Finding the pressure that gives HfO2 (fluorite) a set volume per atom

We want the pressure at which the volume per atom of HfO2 (fluorite) reaches 10.76 Å³, within 0.03 Å³. PBE calculations in the unnamed plane-wave code answer this. Our data set gives results at -2, -1, 0, 1.8, 4.2, 7, 9, 15, 18, 30, 45, 50, 60, 75 and 100 GPa only.

We begin with 0 GPa. This gives 11.04 Å³. Here pressure lowers the volume per atom. Our result is too high, so 15 GPa is the sensible next step. It yields 10.46 Å³. Fit a straight line to the last two points. It predicts the target at about 7.2 GPa. At 7 GPa, the nearest setting, we obtain 10.75 Å³. This lies within the tolerance of the target, so the search ends.